## LaSc (P4/mmm): biaxial strain in the (001) plane needed for a chosen Fermi velocity

Goal: find the biaxial strain in the (001) plane at which the Fermi velocity of LaSc (P4/mmm) reaches 4.065 ×10⁵ m/s, within 0.006 ×10⁵ m/s. Calculations with LDA in VASP answer this. Runs are possible only at -2, -1, 0, +1 and +2 %.

Run one is at 0 % and gives 4.098 ×10⁵ m/s. Too high, with no direction known from one run. Second run at +2 %: 4.137 ×10⁵ m/s. Following a straight line through the last two runs, about -1.7 % should hit the target. At -2 %, the nearest setting available, the result is 4.010 ×10⁵ m/s. The target lies between the results at -2 % and 0 %, so the next run is at -1 %, between them. It gives 4.063 ×10⁵ m/s. Close enough to 4.065 ×10⁵ m/s, and the search stops here.